This search looked among 8 films that contain silver for one with an ionisation energy of 6.4 eV, within 0.1 eV. Candidates were calculated one after another using LDA in CP2K 2026.2. Earlier calculations had already given the mean nearest-neighbour distance for every candidate, as shown in the following table.

```
candidate         crystal structure                     film  mean nearest-neighbour distance (Å)
GaAgSe2(110)                  I-42d                    4.2 Å                                 2.39
AgBr(11-20)                wurtzite                   13.1 Å                                 2.60
Cu3AgO2(0001)                     –   12 Å, O at the surface                                 1.87
Cu6Ag2SeO3(0001)                  –  12 Å, Se at the surface                                 1.92
Ag2O(111)                     Pn-3m                    8.1 Å                                 2.03
InAgSe2(110)                  I-42d                    8.6 Å                                 2.54
AlAgSe2(110)                  I-42d                    6.3 Å                                 2.39
Cu6Ag2SO3(0001)                   –   12 Å, S at the surface                                 1.91
```

Candidates were chosen using a trend seen in earlier results for films that contain silver, where a larger mean nearest-neighbour distance mostly came with a higher ionisation energy.

The first calculation, for AlAgSe2(110), gave an ionisation energy of 5.9 eV. To raise the value, a larger mean nearest-neighbour distance was needed. AgBr(11-20), with a mean nearest-neighbour distance of 2.60 Å, came next and gave 6.3 eV. The search ended here, since this crystal was the one being looked for.